## Searching films that contain tungsten for a wanted density of states near the Fermi level

We have 10 films that contain tungsten. We want one with a density of states near the Fermi level of 0.730 states/eV per atom, give or take 0.030 states/eV per atom. Each candidate is calculated separately with PBE in GPAW.

Here is the mean nearest-neighbour distance of each candidate. We know these from earlier calculations.

```
candidate         crystal structure                     film  mean nearest-neighbour distance (Å)
Ta2W5Si5Ge3(110)                  –  12 Å, Ta at the surface                                2.585
WMoSi2Ge2(110)                 P4mm                    4.6 Å                                2.550
NbW2(001)                    I4/mmm                   19.4 Å                                2.734
TaWSi4(100)                    C2/m                   12.0 Å                                2.593
NbWSi2Ge2(010)                 Amm2                    9.4 Å                                2.614
Ta5WC6(010)                    Cmmm                   20.1 Å                                2.184
NbW(010)                       Cmme                    4.6 Å                                2.675
W3Si4Ge2(100)                  Fmm2                    9.2 Å                                2.551
W2Mo(010)                      Cmmm                    4.8 Å                                2.676
TiTa4WC6(010)                  C2/m                    9.4 Å                                2.144
```

Here is a rule of thumb for films that contain tungsten. When the mean nearest-neighbour distance is larger, the density of states near the Fermi level is mostly higher, too. Earlier results support this, and we use it to choose. Take NbW(010) first. It gives 1.201 states/eV per atom. Above target. We go to WMoSi2Ge2(110), with its smaller mean nearest-neighbour distance of 2.550 Å, and get 0.795 states/eV per atom. That is too high. So we want a crystal whose mean nearest-neighbour distance is smaller. We take Ta5WC6(010), with a mean nearest-neighbour distance of 2.184 Å. It gives 0.359 states/eV per atom. Look at the window first. By our rule and the results, the mean nearest-neighbour distance we want sits between 2.184 Å and 2.550 Å. Now look at what is left to try. Nothing untried lands between those two values. The nearest result came from WMoSi2Ge2(110), with 0.795 states/eV per atom.